Using PBE in VASP 6.6.1, we go through 15 films that contain tin one at a time, looking for a work function of 4.23 eV within 0.04 eV.

From earlier calculations we already know the mean nearest-neighbour distance of each candidate:

\begin{tabular}{lrrr}
\hline
candidate & crystal structure & film & mean nearest-neighbour distance (Å) \\
\hline
ZnPtSn2(10-10) & P-3m1 & 7.6 Å & 2.6659 \\
MgCuSn(110) & half-Heusler & 11.0 Å & 2.6706 \\
CuAuSn(001) & I4/mmm & 6.4 Å & 2.7567 \\
LiPt2Sn(10-10) & P6\_3/mmc & 3.9 Å & 2.5984 \\
WSn2(0001) & P6\_222 & 12.5 Å & 2.8041 \\
Ni2Pd2Si3Sn(010) & – & 11 Å, Sn at the surface & 2.3916 \\
CdPt2Sn(11-20) & P-6m2 & 8.3 Å & 2.7087 \\
In3Sn2(110) & C2/m & 13.8 Å & 3.0787 \\
ZnFeNiSn(110) & P4mm & 4.3 Å & 2.4839 \\
Li2Au3Sn(010) & C2/m & 6.3 Å & 2.7473 \\
Ni3Sn4(110) & C2/m & 11.6 Å & 2.5718 \\
Zr2SiSn(010) & – & 8 Å, Sn at the surface & 2.6785 \\
InCuAuSn(10-10) & – & 8 Å, In at the surface & 2.6791 \\
LaAu2Sn(110) & Heusler & 5.1 Å & 3.0206 \\
CaSn(100) & Cmcm & 9.6 Å & 3.0778 \\
\hline
\end{tabular}

Earlier results for films that contain tin show that those with a larger mean nearest-neighbour distance mostly have a smaller work function. We use this to guide the choice.

We begin with LaAu2Sn(110), which gives 3.63 eV.

Below the target, so we choose ZnPtSn2(10-10), whose mean nearest-neighbour distance of 2.6659 Å is smaller, and obtain 4.20 eV.

That matches 4.23 eV within the tolerance, so this crystal is our answer.